# Setting the band gap of TaNbIn2O8 (P2) by means of biaxial strain in the (010) plane

At which biaxial strain in the (010) plane does the band gap of TaNbIn2O8 (P2) come to 3.451 eV, within 0.007 eV? The search answers this with PBEsol calculations in Quantum ESPRESSO 7.5. Calculations are available only at -1.5, -0.75, 0, +0.75 and +1.5 %.

The first run is at +1.5 %. It gives 3.286 eV.

A value that is too low came from the first run. That run used a setting at the end of the range. The remaining candidates all lie on one side. 0 % comes next. The result is 3.393 eV.

By a straight line through the last two results, the target lies at about -0.81 %. Of the available settings, -0.75 % is nearest. It yields 3.437 eV.

The last step brought the value closer but not close enough. The search continues to -1.5 %. The result is 3.474 eV.

-1.5 % and -0.75 % are neighbouring settings. The target of 3.451 eV lies between their results. Neither result is within the tolerance. The closer one is -0.75 %, with 3.437 eV. A straight line between the two results reaches the target at about -1.03 %.